At which strain along [010] under uniaxial stress does the volume per atom of ZrHfSn2S8 (C2/m) come to 24.178 Å³, within 0.010 Å³? This was determined from PBE calculations performed in VASP 6.6.1. Runs are available at -0.5, 0, +0.5 and +1 % and at no other settings.

We began at +0.5 %, which yielded 24.310 Å³.

It is known that stretching a crystal usually gives it more volume. With the current value too high, the search moved to -0.5 %, where the result was 24.180 Å³.

With this value inside the tolerance, the search was concluded.